For PdPt4 (R-3m), the share of Pd replaced by Au that gives a lattice parameter b of 2.7685 Å, within 0.0010 Å, is sought here with PBEsol in SIESTA. The accessible settings are limited to 0, 33.3, 66.7 and 100 %, and no intermediate values can be run.

The first run, at 66.7 %, gives 2.7718 Å.

This is too high, and one run does not show which way to go, so a second run is made at 33.3 %. It gives 2.7661 Å. The search ends without a match. Settings 33.3 % and 66.7 % are neighbours, and their results bracket the target of 2.7685 Å, yet both fall outside the tolerance. Of the two, 33.3 % comes closest at 2.7661 Å. Linear interpolation places the target at about 47 %.